In this example we search 11 point defects in crystals that contain selenium for one with a change in volume per atom of -1.2 %, within 0.1 %. Each candidate's change in volume per atom is calculated in turn with PBE+D3(BJ) in VASP 6.6.1.

Here is the distance to the site's neighbours of each candidate, as found in earlier calculations.

| candidate | crystal structure | defect | mean distance to neighbours (Å) |
|---|---|---|---|
| NbWSeS3 | P3m1 | 16.7% Br | 2.6640 |
| Hf4TeSe7 | Pm | P-doped, cell of 24 atoms | 2.5412 |
| PdTeSe | P3m1 | Br-doped, cell of 36 atoms | 2.7060 |
| Mo2TeSe2S | P3m1 | 25% Sb | 2.9518 |
| Ti2TeSe2S | P-3m1 | 8.33% P | 2.3820 |
| Al4SeS3 | P3m1 | Cl-doped, cell of 32 atoms | 2.4947 |
| HfSn2SeS5 | P3m1 | 5% Sb | 2.9308 |
| HfSn3SeS7 | Pm | In-doped, cell of 24 atoms | 2.6522 |
| NbW2MoSe8 | Imm2 | 12.5% P | 2.4199 |
| VMoSeS3 | P3m1 | P-doped, cell of 24 atoms | 2.4171 |
| TaWSe4 | P-6m2 | As-doped, cell of 24 atoms | 2.5505 |

A helpful pattern from earlier results on point defects in crystals that contain selenium is that a larger distance to the site's neighbours usually comes with a larger change in volume per atom. We follow it when choosing.

1. The first candidate is NbWSeS3 with 16.7% Br. Its change in volume per atom comes out as 1.0 %.
2. We are above the target, so we go to Cl-doped Al4SeS3, whose distance to the site's neighbours is smaller at 2.4947 Å. This gives -1.2 %.

This lies within the tolerance, so we have found our crystal after two runs.